### Picking one crystal from crystals with the zinc-blende structure that contain germanium by its mean nearest-neighbour distance

Goal: find which of 14 crystals with the zinc-blende structure that contain germanium has a mean nearest-neighbour distance of 2.43 Å, within 0.02 Å. The mean nearest-neighbour distance is calculated for one candidate at a time with PET-OMat-S in UPET.

Candidates with their known mean atomic mass:

\begin{tabular}{lr}
\hline
candidate & mean atomic mass (u) \\
\hline
GePb & 140 \\
GeC & 42 \\
SiGe & 50 \\
GeSn & 96 \\
NiGe & 66 \\
TiGe & 60 \\
FeGe & 64 \\
PdGe & 90 \\
TaGe & 127 \\
CoGe & 66 \\
GaGe & 71 \\
RhGe & 88 \\
RuGe & 87 \\
InGe & 94 \\
\hline
\end{tabular}

The choice follows earlier results for crystals with the zinc-blende structure that contain germanium: those with a higher mean atomic mass mostly have a larger mean nearest-neighbour distance as well.

The search begins with TaGe, whose mean nearest-neighbour distance is 2.53 Å.

The value lies above the target. A lower mean atomic mass is called for, and GeSn, at 96 u, gives 2.69 Å.

For GeSn the value moved away from the target, against the rule of thumb. The mean atomic mass alone does not decide, and the search continues. Since the value is too high, TiGe is tried next for its lower mean atomic mass of 60 u. It gives 2.53 Å.

Since the value is too high, SiGe is tried next for its lower mean atomic mass of 50 u. It gives 2.42 Å.

Found after four runs: this crystal is within the tolerance of the target value.